We look for the shear strain between [11-20] and [1-100] that gives BN (wurtzite) a mean nearest-neighbour distance of 1.5661 Å, within 0.0005 Å, using PET-OMat-S calculations in UPET 0.3.1. The available runs cover 0, +0.75, +1.5 and +2.25 % and nothing in between.

At +1.5 %, the first calculation yields 1.5593 Å. This falls short of the target, but with only one result the direction is unclear. A second run at 0 % gives 1.5659 Å. This lies close enough to the target to end the search.